To find which of 13 crystals that contain sulfur has a maximum zone-centre phonon frequency without LO shift of 417 cm⁻¹ within 10 cm⁻¹, I calculated the maximum zone-centre phonon frequency without LO shift for one candidate at a time with PBE in VASP.

Here are the volumes per atom of the candidates, taken from calculations done before:

| candidate | structure | volume per atom (Å³) |
|---|---|---|
| Ag2SnAs2S6 | P-3 | 24.488 |
| MgAl2S4 | spinel | 19.152 |
| Rh2S3 | R-3c | 16.504 |
| MgPbSeS | Pmm2 | 26.534 |
| ZnPb2S3 | P3m1 | 29.470 |
| Yb2SO | P4/mmm | 18.455 |
| LiBiS3 | R-3c | 23.157 |
| NaBiSeS | R3m | 25.984 |
| BeS | zinc blende | 14.494 |
| Ca3Se2S | P-6m2 | 25.686 |
| MgZnS2 | P3m1 | 21.635 |
| SiS2 | I-42d | 23.119 |
| MgCdS2 | P3m1 | 24.556 |

Among crystals that contain sulfur, a larger volume per atom has mostly gone together with a lower maximum zone-centre phonon frequency without LO shift in earlier results, and we can use that to pick candidates.

1. Starting with Yb2SO, the result is 309 cm⁻¹.
2. Too low. A smaller volume per atom should help, so BeS is next, with a volume per atom of 14.494 Å³, and it gives 557 cm⁻¹.
3. Fitting a straight line to the last two results gives a volume per atom of about 16.730 Å³. The remaining candidate closest to that is Rh2S3 (16.504 Å³), and it comes out at 409 cm⁻¹.

So this crystal is the one, found after three runs.